# Finding the biaxial strain in the plane normal to [001] at which MgB2 (P6/mmm) reaches a target volume per atom

We want to know at which biaxial strain in the plane normal to [001] the volume per atom of MgB2 (P6/mmm) comes to 9.89 Å³, allowing 0.04 Å³ either way. PBEsol calculations in the unnamed code will tell us. The available runs cover -2, -0.5, 0, +0.5 and +2.5 %, and no other settings.

The first run, at 0 %, gives 9.48 Å³.

We move to +2.5 %, since the value so far is too low and stretching a crystal usually gives it more volume. This run gives 9.88 Å³. That is close enough to the target of 9.89 Å³, and we stop after two runs.